# Looking through crystals that contain phosphorus for the right band gap

Here is the search for a band gap of 1.22 eV, within 0.06 eV, among 11 crystals that contain phosphorus. Each candidate was calculated in turn with RPBE in GPAW. For the geometries, I used structures relaxed with PBEsol.

For guidance I had the mean atomic mass of all candidates already, as in this table.

| candidate | mean atomic mass (u) |
|---|---|
| Al2In2SbP3 (Amm2) | 62.3 |
| Ca4SbPO (I4mm) | 47.0 |
| AlP (wurtzite) | 29.0 |
| AlGa2In3As3P3 (Cm) | 69.0 |
| TaP (WC type) | 106.0 |
| Ga2In3P5 (Imm2) | 63.9 |
| NbP (WC type) | 61.9 |
| Al2In2Bi3P (Pmm2) | 117.7 |
| Ga2B3P5 (Imm2) | 32.7 |
| GaIn4AsP4 (Cm) | 72.8 |
| YPS4 (I-4) | 41.4 |

For crystals that contain phosphorus, previous results suggest that the mean atomic mass and the band gap mostly move in opposite directions. Candidates with a higher mean atomic mass should therefore have a smaller band gap, and I chose on that basis.

GaIn4AsP4 came first and gave 0.61 eV. Too low, so I picked Ca4SbPO, whose mean atomic mass of 47.0 u is lower. Its result was 1.21 eV. This one fits, and the search ended after two runs.